## The band gap of Mg2Hg2Te3Se (Pmm2) and the share of Hg replaced by Zn needed to reach a given value

We now ask at which share of Hg replaced by Zn the band gap of Mg2Hg2Te3Se (Pmm2) reaches 0.6 eV, to within 0.1 eV, and we answer this with calculations using PBE in VASP. Here the choice is limited: a run can be performed at 25, 50, 75 and 100 %, and at no other setting.

The first run, at 75 %, gives 1.0 eV. Since the result is too high and one point does not reveal the direction, we try 25 % next and obtain 0.6 eV. This meets the target of 0.6 eV within the tolerance, which brings the search to an end.